Finding the share of Fe replaced by Ru that gives NbFeSb (half-Heusler) a target Young's modulus

This section searches for the share of Fe replaced by Ru at which NbFeSb (half-Heusler) has a Young's modulus of 224.9 GPa, within 2.0 GPa. The runs use PBEsol in VASP. At present, the runs are limited to 0, 25, 50, 75 and 100 %.

Starting at 100 % gives a value of 189.8 GPa. Starting from an end of the range produced a value that was too low, so all remaining candidates lie on one side. Next in line is 50 %, with a result of 203.8 GPa. The change went the right way and fell short, so the search continues to 0 %, where the result is 226.3 GPa. This is within the tolerance, so the search ends here.

Below is a record of each run described so far, listed in the order in which it was carried out.

| share replaced (%) | Young's modulus (GPa) |
|---|---|
| 100 | 189.8 |
| 50 | 203.8 |
| 0 | 226.3 |